Searching among crystals with the rutile structure for a set value of density

Among 8 crystals with the rutile structure, which one has a density of 5.0 g/cm³? The tolerance is 0.3 g/cm³. Candidates are calculated one after another with LDA in VASP 6.6.1.

For every candidate, the mean atomic mass is known in advance. It is listed below.

```
candidate  mean atomic mass (u)
RuSe2                      86.3
NiCl2                      43.2
Ti2N                       36.6
WO2                        71.9
PdCl2                      59.1
TaO2                       71.0
MgH2                        8.8
SiS2                       30.7
```

The choice of candidates follows a trend seen in earlier results for crystals with the rutile structure. In these, a higher mean atomic mass usually comes with a higher density. Candidate one is NiCl2. Its calculated density is 4.3 g/cm³. Too low, so we move to a higher mean atomic mass. The candidate is PdCl2, at 59.1 u. The calculation yields 5.0 g/cm³. The tolerance is met by this crystal. The search took two runs in total.